The biaxial strain in the (111) plane at which the minimum optical phonon frequency of CoSi (P2_13) attains 158.10 cm⁻¹, to within 0.50 cm⁻¹, is to be determined. For this purpose, calculations are carried out with GFN1-xTB using tblite. The settings open to calculation are restricted to 0, +0.5, +1 and +1.5 %.

A first calculation is made at 0 %, giving 167.20 cm⁻¹. The first run was made at the outermost setting available, and the value it gave lies above the target. Only settings on one side therefore remain, and the next run is made at +1 %, which gives 161.04 cm⁻¹. A straight line through the last two runs reaches the target at about +1.48 %. The nearest available setting is +1.5 %, which gives 158.06 cm⁻¹. The tolerance is thereby met, and no further runs are needed.

The complete set of runs discussed above is given in the table that follows, arranged in the order of execution.

| strain (%) | min. optical phonon at Γ (cm⁻¹) |
|---|---|
| 0 | 167.20 |
| 1 | 161.04 |
| 1.5 | 158.06 |